Using MS2 in GPAW 26.7.0, we calculate the density of 10 crystals that contain potassium in sequence until one reaches 4.3 g/cm³ within 0.1 g/cm³.

The following table gives the known mean atomic mass of every candidate.

\begin{tabular}{lrr}
\hline
candidate & structure & mean atomic mass (u) \\
\hline
KSnSb & P6\_3mc & 93.2 \\
K2TaCl6 & Fm-3m & 52.4 \\
KNbS3 & R3m & 45.6 \\
KBr & rock salt & 59.5 \\
KH & rock salt & 20.1 \\
KAuSe & Cmcm & 105.0 \\
KLaSe2 & R-3m & 84.0 \\
KSnAs & P6\_3mc & 77.6 \\
K3BrCl2 & P-6m2 & 44.7 \\
KSnP & P6\_3mc & 62.9 \\
\hline
\end{tabular}

Earlier results for crystals that contain potassium show that a higher mean atomic mass mostly goes with a higher density, which guides the choice of candidates. We start with KH, which gives 1.5 g/cm³. Since the value lies below the target, we choose KSnAs, a crystal with a higher mean atomic mass (77.6 u). It returns 4.1 g/cm³. Drawing a straight line through the last two results suggests a mean atomic mass near 82.0 u. The nearest remaining candidate is KLaSe2 (84.0 u), giving 4.3 g/cm³. This is the crystal sought, and the search ends after three runs.